### Which of the crystals that contain sulfur has the wanted formation energy

The task is to find which of 15 crystals that contain sulfur has a formation energy of -0.571 eV/atom, within 0.050 eV/atom. The formation energy is calculated for one candidate at a time with LDA in Quantum ESPRESSO. The table below lists the mean atomic mass of each candidate, which is already known.

```
candidate         structure  mean atomic mass (u)
Cd4GeTe2S3             I4mm                    87
ZnSnS2               P4/mmm                    62
CuBS2                 I-42d                    35
Pt2TeSeS2              P3m1                   110
K2SnAs2S6               P-3                    49
ScInGeS                P3m1                    66
MgZn3PbS5               R3m                    59
TiSeS                  P3m1                    53
Cr3Ag3Te3Se2S            Cm                    88
K2S            antifluorite                    37
Ag3AuS2                 R32                    97
Sr2ZrHfS5O               Cm                    62
Cd5SeS4              I4/mmm                    77
K3Li5S4               P-43m                    23
CdHgTeS                P3m1                   118
```

Earlier results for crystals that contain sulfur show that those with a higher mean atomic mass mostly have a higher formation energy. This guides which candidate to try next.

The search begins with Pt2TeSeS2, whose formation energy is 0.005 eV/atom. The target lies below this result, so the search continues with Cd4GeTe2S3, which has a lower mean atomic mass of 87 u. It yields -0.372 eV/atom. Fitting a straight line to the last two results places the target at a mean atomic mass of about 75 u. Cd5SeS4, at 77 u, is the closest of those left, and its result is -0.562 eV/atom. Since this matches -0.571 eV/atom within the tolerance, the search ends with this crystal.